We run VASP with rev-vdW-DF2 at several values of the biaxial strain in the (0001) plane until the band gap of BN (P-6m2) lies within 0.020 eV of 4.328 eV. The setup permits runs at -3, -1.5, 0, +1.5 and +3 %. No intermediate or further settings enter the calculation.

The first run, at 0 %, gives 4.293 eV. Too low. A single run gives no direction, so we add a run at -3 %, which yields 4.453 eV. The target lies between the results at -3 % and 0 %, so we run next at -1.5 %, between them. It gives 4.375 eV. The search ends without a match. Settings -1.5 % and 0 % sit next to each other and their results enclose 4.328 eV, yet both miss the tolerance. The nearer one is 0 % at 4.293 eV. Interpolating linearly between them gives roughly -0.6 %.